For Mg2SiSnN4 (I-4), the question is which biaxial strain in the (001) plane brings the minimum direct gap to 2.655 eV, within 0.010 eV. Runs with PBE+D3 in CP2K settle it. The structures used here are not relaxed with the present method but had been relaxed earlier with PBEsol. We are restricted to the settings 0, +1.5, +3 and +4.5 %, since these are the only ones for which calculations can be run.

We begin at +1.5 % and obtain 2.618 eV.
This is too low, and a single run does not tell us in which direction to move, so a second run is made at +3 %. It gives 2.522 eV.
The result moved away from the target, so the next run lies on the opposite side, at 0 %. It gives 2.660 eV.
This lies within the tolerance of the target, so the search ends after three runs.